This section finds the biaxial strain in the (001) plane giving HgI2 (P4_2/nmc) a band gap of 0.799 eV, within 0.006 eV, using LDA (VWN) calculations in FLEUR MaX-R8.1. Input structures: relaxed with PBE+D3(BJ). Calculations are available only at -2.4, -1.2, 0, +1.2 and +2.4 %.

The search starts at 0 %, which gives 0.872 eV. The result is too high. A second point at -1.2 % is needed to establish the direction. It gives 0.897 eV.

From the last two points, a straight line predicts the target at about +3.5 %. Running at +2.4 %, the nearest available value, gives 0.800 eV. This is within the tolerance, and the search ends.